We determine, through calculations with r2SCAN+rVV10 in VASP 6.6.1, the pressure at which the effective hole mass of CsF (rock salt) equals 1.66 mₑ within 0.02 mₑ. Runs were possible at 0, 1, 2, 3 and 4 GPa and at no other settings, which limits the question to these points.

The first run, at 0 GPa, gives 1.85 mₑ. With the first run at a limit of the range and its value too high, the search could move in one direction only. It turned next to 2 GPa, and the result was 1.66 mₑ. This lies within the tolerance, so the search ends here.